# Finding the biaxial strain in the (0001) plane that gives BP (wurtzite) a desired maximum zone-centre phonon frequency without LO shift

This section seeks the biaxial strain in the (0001) plane at which BP (wurtzite) attains a maximum zone-centre phonon frequency without LO shift of 807.8 cm⁻¹, to within 2.0 cm⁻¹, using GFN1-xTB as implemented in tblite. Calculations are available only at -1, 0, +1 and +2 %, so the answer can be given only in terms of these settings.

A first calculation at 0 % gives a value of 788.8 cm⁻¹. This is too low, and a single run does not show in which direction the setting should move, so a second run is made at +1 %, giving 776.7 cm⁻¹. The last two runs, joined by a straight line, suggest that the target lies at about -1.6 %. The next run therefore uses -1 %, the nearest setting available, and gives 807.5 cm⁻¹. No further calculation is required, as this result already lies within the tolerance.

The table below summarises these runs, each listed in its place in the sequence of the work.

```
strain (%),"max. phonon at Γ, no LO shift (cm⁻¹)"
0,788.8
1,776.7
-1,807.5
```